Calculations with LDA in CP2K were run on one candidate at a time to find which of 14 point defects in crystals that contain phosphorus had a change in volume per atom of 2.9 %, within 0.2 %.

Values of distance to the site's neighbours for each candidate, taken from earlier calculations, were as follows.

```
candidate   crystal structure                      defect  mean distance to neighbours (Å)
VInP2I2                 P-6m2  Se-doped, cell of 24 atoms                             2.66
In3AgP2Se2              P-4m2  Te-doped, cell of 32 atoms                             2.84
MoPI                   P6_3mc                      25% Se                             2.54
Al4AsP3                    Pm                    6.25% Zn                             2.36
Al5AsP4                   R3m   C-doped, cell of 30 atoms                             1.98
In5AsP2N2               I-4m2                      10% Sn                             2.47
Al2InPN2                 P3m1                     12.5% C                             2.05
CaCd2P2                 P-3m1  As-doped, cell of 30 atoms                             2.80
In5As2P3                I-4m2                      10% Si                             2.33
CdGeP2                  I-42d                      25% In                             2.54
Na4HgP2                  R-3m  Sn-doped, cell of 28 atoms                             2.60
Al3BAs2P2                P3m1  Pb-doped, cell of 32 atoms                             2.55
In3SbAsP                   Pm  Si-doped, cell of 24 atoms                             2.53
AlGa3P4                  P3m1                    8.33% Si                             2.27
```

In earlier results for point defects in crystals that contain phosphorus, a larger change in volume per atom was mostly found where the distance to the site's neighbours was larger. This trend guided the search.

AlGa3P4 with 8.33% Si was calculated first and gave -0.4 %.

The result was below the target, so the next candidate had a larger distance to the site's neighbours. This was Sn-doped Na4HgP2 (2.60 Å), which gave 3.0 %.

This crystal was within the tolerance of the target, and the search ended after two runs.